### Search among films that contain phosphorus for a given ionisation energy

Which of 13 films that contain phosphorus has an ionisation energy of 6.009 eV, within 0.030 eV? Runs with LDA in CP2K test one candidate at a time. The crystal structures were relaxed beforehand with PBE, a different method. Known values of band gap from earlier calculations are given in the table for each candidate.

| candidate | crystal structure | film | band gap (eV) |
|---|---|---|---|
| In3AsP2(11-20) | P3m1 | 8.5 Å | 1.0 |
| Al5AsP4(11-20) | R3m | 7.8 Å | 1.3 |
| Ga3As2P(010) | Imm2 | 6.0 Å | 0.4 |
| K4ZnP2(11-20) | R-3m | 14.1 Å | 0.4 |
| GaAlP2(11-20) | P3m1 | 7.8 Å | 1.7 |
| Al4As3P(010) | Cm | 10.0 Å | 0.8 |
| AlIn2AsP2(11-20) | P3m1 | 6.2 Å | 0.6 |
| Ga5As4P(11-20) | R3m | 8.1 Å | 1.0 |
| Ga2In3As4P(100) | Imm2 | 6.3 Å | 0.3 |
| Al2SbP(11-20) | R3m | 4.1 Å | 1.8 |
| In5AsP4(100) | I-4m2 | 8.5 Å | 1.0 |
| Al3InP4(11-20) | P3m1 | 9.9 Å | 1.6 |
| Al4GaAsP4(010) | Cm | 3.9 Å | 2.1 |

Among films that contain phosphorus, a larger band gap mostly goes with a higher ionisation energy, according to earlier results. We use this to choose the next candidate. The first candidate, Ga3As2P(010), gives 5.260 eV. This is too low. The next choice is In3AsP2(11-20), whose band gap is larger, at 1.0 eV. It gives 5.258 eV. The result for In3AsP2(11-20) moved away from the target. This goes against the rule of thumb. So the band gap is not all that counts. The search goes on. Since the value is too low, the search moves to a larger band gap. GaAlP2(11-20), with 1.7 eV, gives 5.846 eV. A straight line through the last two results puts the target at a band gap of about 1.9 eV. Closest among those left is Al2SbP(11-20) (1.8 eV), which gives 5.705 eV. This step went away from the target, although the rule of thumb said otherwise. So the band gap does not explain everything. Al2SbP(11-20) is set aside, and the search continues. Since the result is below the target, we turn to a crystal with a larger band gap, namely Al4GaAsP4(010) (2.1 eV). It gives 6.013 eV. The result is within the tolerance. This crystal is the answer. The search took five runs.